This section determines the biaxial strain in the (100) plane for which CuSbS2 (Pnma) has a mean nearest-neighbour distance of 2.321 Å, with a tolerance of 0.001 Å. The calculations were done with VASP at the PBEsol level. Calculations are available only at the following settings: -2.4, -1.2, 0, +1.2 and +2.4 %.

The search starts at +1.2 %, with a result of 2.325 Å. The last value is too high. Because stretching a crystal usually moves its atoms apart, the search moves to 0 %. The result there is 2.321 Å. The result is within the tolerance, so no further runs are needed. Total: two runs.